## Finding the strain along [100] under uniaxial stress at which ZnBeS2 (P-4m2) reaches a chosen band gap

This part asks at which strain along [100] under uniaxial stress the band gap of ZnBeS2 (P-4m2) comes to 2.735 eV, with a tolerance of 0.020 eV. To answer this, calculations were run with PBE in FLEUR. For the relaxation of the crystal structures, PBEsol was used, a different method from the one behind these values. Only a fixed set of settings is available for the runs, namely -3.6, -2.4, -1.2 and 0 %.

Starting at 0 %, the calculated value is 3.102 eV.

Since the first result was too high and it came from the setting at the very end of the range, the search had to move in the only direction left. This led to -1.2 %, which gave 2.985 eV.

A linear estimate from the last two runs gives about -3.8 %. The next run is therefore made at -3.6 %, the nearest available setting, and gives 2.726 eV.

This is within the tolerance of the target, so the search ends here.